The volume per atom of AlIn2As2P (Imm2) depends on the share of In replaced by Ga, and the task is to find the setting at which it equals 22.0 Å³ within 0.2 Å³. All calculations use PET-MAD-S 1.6 in UPET. The calculations are possible at the settings 0, 25, 50, 75 and 100 % and at no others.

As a starting point, a run at 0 % yields 25.5 Å³. With the first run at an extreme setting and its value too high, all remaining choices lay on one side. Of these, 50 % was taken next. Its result was 23.7 Å³. By a linear estimate from the two most recent runs, the target lies at about 97 %. The calculation at the nearest available setting, 100 %, gives 22.0 Å³. The value now agrees with the target of 22.0 Å³ within the tolerance, and the search is complete after three runs.

The following table gathers the runs described above and gives them in the order in which they were done.

| share replaced (%) | volume per atom (Å³) |
|---|---|
| 0 | 25.5 |
| 50 | 23.7 |
| 100 | 22.0 |